**Finding the right biaxial strain in the (010) plane for the band gap of Si3GeO8 (C2/m)**

In this part we want to find the biaxial strain in the (010) plane at which the band gap of Si3GeO8 (C2/m) reaches 3.12 eV, within 0.01 eV. To answer this we ran calculations with PBE in CP2K 2026.2. The runs were limited to 0, +0.75, +1.5 and +2.25 %, so no other settings were available to us.

The first run, at 0 %, gives 3.31 eV.

The value from the first run, at the extreme setting, was too high. With only one direction left to go, we moved on to +1.5 %. This run gave 3.18 eV.

A straight line through the last two runs reaches the target at about +2.19 %. The nearest setting we can use is +2.25 %, and it gives 3.13 eV.

This meets the target of 3.12 eV within the tolerance, which ends the search.